To locate the biaxial strain in the (0001) plane at which WS2 (P6_3/mmc) attains a minimum direct gap of 1.84 eV within 0.01 eV, we performed PBE+D3(BJ) calculations in GPAW at several settings. The setup permits computations at -0.5, 0, +0.5 and +1 %, and no further settings are included in the series.

A first calculation at -0.5 % gives a value of 1.90 eV. With the first run placed at the outermost setting and its result above the target, every remaining candidate lies on one side. The next step is +0.5 %, and it gives 1.76 eV.

From a straight line through the last two points, the target should lie at about -0.07 %. The closest setting that can be used is 0 %, which yields 1.83 eV. The result therefore agrees with the target of 1.84 eV within the tolerance, and no further runs are needed.